The goal is a change in volume per atom of 1.5 %, within 0.3 %. We test 8 point defects in crystals that contain nitrogen one by one, using PBE in Quantum ESPRESSO 7.5. For each candidate, the distance to the site's neighbours is known from earlier calculations. The values are as follows.

\begin{tabular}{lrrr}
\hline
candidate & crystal structure & defect & mean distance to neighbours (Å) \\
\hline
Ge2SiN4 & Cc & In-doped, cell of 28 atoms & 2.094 \\
Sc4InN5 & C2/m & O-doped, cell of 30 atoms & 2.334 \\
Zr3TiN4 & Pm-3m & W-doped, cell of 32 atoms & 2.307 \\
ZrVCN & P3m1 & 25\% P & 2.383 \\
TiTaNbN3 & P-6m2 & 25\% Bi & 2.819 \\
WN & WC type & C-doped, +1.2\% biaxial strain in the (0001) plane, cell of 36 atoms & 2.194 \\
In2AsN & P3m1 & 25\% Si & 2.602 \\
Zr3NbN4 & I4/mmm & 6.25\% O & 2.381 \\
\hline
\end{tabular}

Among point defects in crystals that contain nitrogen, those with a larger distance to the site's neighbours mostly have a larger change in volume per atom, according to earlier results. The search uses this trend.

For O-doped Sc4InN5, the first candidate, the change in volume per atom is -0.1 %.

Since this is too low, a crystal with a larger distance to the site's neighbours is taken next: ZrVCN with 25% P, with a distance to the site's neighbours of 2.383 Å, which gives 7.3 %.

The last two results suggest, by a linear estimate, a distance to the site's neighbours of about 2.345 Å. Zr3NbN4 with 6.25% O is closest among those left, at 2.381 Å. It yields 0.3 %.

The search found no matching crystal. Judging by the results and the guiding rule, the wanted distance to the site's neighbours lies between 2.381 Å and 2.383 Å. The untried candidates all fall outside these limits. Of the computed crystals, Zr3NbN4 with 6.25% O came nearest, at 0.3 %.